# The band gap of ZnCdTeSe (P3m1) as the strain along [1-100] under uniaxial stress is varied

At which strain along [1-100] under uniaxial stress does the band gap of ZnCdTeSe (P3m1) come to 0.61 eV, within 0.01 eV? We answered this with PBE calculations in GPAW 26.7.0. Only -4.5, -3, -1.5 and 0 % are available as settings for the runs.

A first calculation at 0 % yields 0.65 eV. The result of the first run was too high. That run used a setting at the end of the range, so only one side was left to search. With -3 %, the value was 0.55 eV. The linear estimate is -1.2 %. The nearest setting we can use is -1.5 %. It gives 0.61 eV. This meets the target within the tolerance. The search required three runs.